Determination of the biaxial strain in the (010) plane giving a set volume per atom for NdGa (Cmcm)

Question: at which biaxial strain in the (010) plane does the volume per atom of NdGa (Cmcm) reach 27.4 Å³, within 0.1 Å³? Answered by calculations with PBE in VASP. The admissible settings are -2, -1, 0, +1 and +2 %, and no others.

First run, at 0 %: 26.9 Å³. It is known that stretching a crystal usually gives it more volume. With the value too low, the search moves to +2 %, which gives 27.5 Å³. That meets the target of 27.4 Å³ within the tolerance, so no further run is needed. Interpolation between the runs places exactly 27.4 Å³ at about +1.67 %.